### The share of S replaced by Se at which TaCu3S4 (P-43m) attains a given density

For TaCu3S4 (P-43m), the aim is a density of 5.8 g/cm³, within 0.1 g/cm³, by adjusting the share of S replaced by Se. Each run is calculated with PBEsol in GPAW. Calculations are available only at 0, 25, 50, 75 and 100 %.

A first calculation at 75 % gives 6.2 g/cm³. This is too high, and a single run does not show which way to go, so a second run is made at 50 %. It gives 5.8 g/cm³. This lies within the tolerance, and the search ends after two runs.